Which of the films with (100) faces has the wanted net spin moment per atom

Among 13 films with (100) faces, we search for a net spin moment per atom of 1.07 μB, with a tolerance of 0.06 μB. The net spin moment per atom is calculated for one candidate after another, with PBE in VASP 6.6.1. The relaxation of the structures was done beforehand, with PBEsol.

We already have the density of states near the Fermi level for each candidate from earlier calculations. Here they are.

```
candidate            crystal structure                     film  DOS within 0.2 eV of the Fermi level (states/eV per atom)
CoRuSi2(100)                      P2_1                    9.1 Å                                                       0.49
VO2(100)                        rutile                   11.3 Å                                                       0.44
Fe4Ni(100)                        C2/m                    5.7 Å                                                       1.06
Co3Ru3Si3Ge2Pb(100)                  –  14 Å, Pb at the surface                                                       0.57
CoCu2(100)                        C2/m                   18.4 Å                                                       0.94
Co3Pd(100)                        Imm2                    7.7 Å                                                       1.06
Cr2SeO3(100)                         –   9 Å, Se at the surface                                                       0.41
Mn3BP2(100)                          –    8 Å, B at the surface                                                       0.69
Fe2Co3NiPt(100)                      –  10 Å, Pt at the surface                                                       0.99
MnGaNi2(100)                    I4/mmm                    7.5 Å                                                       0.74
InFe2Sb(100)                      P2_1                   10.0 Å                                                       0.74
FeNi(100)                         C2/m                   16.2 Å                                                       0.95
CoAu3Pd(100)                         –   8 Å, Co at the surface                                                       1.34
```

Earlier results for films with (100) faces show a trend. Those with a higher density of states near the Fermi level mostly have a larger net spin moment per atom. I used this to choose the next candidate.

Our first candidate is Fe2Co3NiPt(100), with a calculated net spin moment per atom of 1.63 μB. This is too high. So we pick a crystal with a lower density of states near the Fermi level: MnGaNi2(100), with 0.74 states/eV per atom. It gives 1.05 μB. That matches the target of 1.07 μB within the tolerance. The search ends with this crystal.